The task is to find the thickness of a film with (110) faces that brings the electron affinity of ZnO (zinc blende) to 4.570 eV, within 0.010 eV. Calculations with HSE06@PBE in GPAW answer it. These calculations start from structures that we relax beforehand with PBE. At present the workflow accepts just the settings 6.5, 8.2, 9.8 and 11.5 Å.

We begin with a run at 11.5 Å, which gives 4.867 eV. At the outermost setting the first run gives a value that is too high. The remaining candidates all lie on one side, and the next run, with 9.8 Å, gives 4.806 eV. We move in the right direction but fall short, so the next run is at 6.5 Å, further on. It yields 4.576 eV. The result matches 4.570 eV within the tolerance, and the search stops after three runs.

For reference, the table below gives each run described so far, in the order of execution.

| thickness (Å) | electron affinity (eV) |
|---|---|
| 11.5 | 4.867 |
| 9.8 | 4.806 |
| 6.5 | 4.576 |